Determination of the strain along [001] under uniaxial stress at which Zr3Ti4N7 (C2/m) attains a target mean nearest-neighbour distance

Calculations with PET-OMAD-S in UPET were used to find the strain along [001] under uniaxial stress that brings the mean nearest-neighbour distance of Zr3Ti4N7 (C2/m) to 2.1381 Å within 0.0005 Å. Within this data set, the setting takes the values -1.6, -0.8, 0, +0.8 and +1.6 % only.

At -1.6 %, the first calculation yields 2.1329 Å. Because stretching a crystal usually moves its atoms apart and the present value is too low, setting 0 % was taken next. It gave 2.1384 Å. With this result inside the tolerance, the search is complete. It required two runs.